Which strain along [100] under uniaxial stress brings the volume per atom of Sr2AgO4 (I4/mmm) to 15.10 Å³, within 0.01 Å³? Calculations with PBE in VASP 6.6.1 can answer this. Runs are possible at 0, +0.5, +1 and +1.5 % and at no other settings.

At +0.5 %, the calculation gives 15.00 Å³.

At this point the result is too low. It is known that stretching a crystal usually gives it more volume, so the search moves to +1.5 %. This gives 15.10 Å³. The result is within the tolerance, which ends the search after two runs.